## Search over biaxial strain in the (001) plane for a target mean nearest-neighbour distance in Li6ZnO4 (P4_2/nmc)

For Li6ZnO4 (P4_2/nmc), the biaxial strain in the (001) plane is adjusted until the mean nearest-neighbour distance comes to 1.933 Å, within 0.001 Å. The mean nearest-neighbour distance is calculated with PET-OMAD-S in UPET 0.3.1. Runs are available only at 0, +0.5, +1 and +1.5 %.

At 0 %, the first run gives 1.920 Å. So far the result is too low. Because stretching a crystal usually moves its atoms apart, the search moved to +0.5 %. That run gave 1.925 Å. The last two runs, joined by a straight line, point to about +1.30 %. The next run is at +1.5 %, the nearest setting. It gives 1.935 Å. The runs at +0.5 % and +1.5 % lie on either side of the target. The next setting, +1 %, lies between them. The result is 1.930 Å. No available setting reaches 1.933 Å within the tolerance. The bracketing neighbours are +1 % and +1.5 %. The closest result is 1.935 Å, from +1.5 %. A straight line through both results crosses the target at roughly +1.30 %.